At which pressure does the lattice parameter c of Ca2GeO4 (I4/mmm) come to 11.39 Å, within 0.01 Å? This is answered with calculations in the unnamed code, using PBEsol. The only settings that can be computed are 0, 5, 10 and 15 GPa.

The search starts at 0 GPa. The result is 11.64 Å. At this point the value is too high. The relevant fact is that pressure usually shortens the lattice parameters. This points to 10 GPa as the next setting. The run gives 11.47 Å. Drawing a straight line through the last two results gives about 14.7 GPa for the target. The nearest setting available is 15 GPa. It yields 11.39 Å. This value is close enough to 11.39 Å. The search ends after three runs.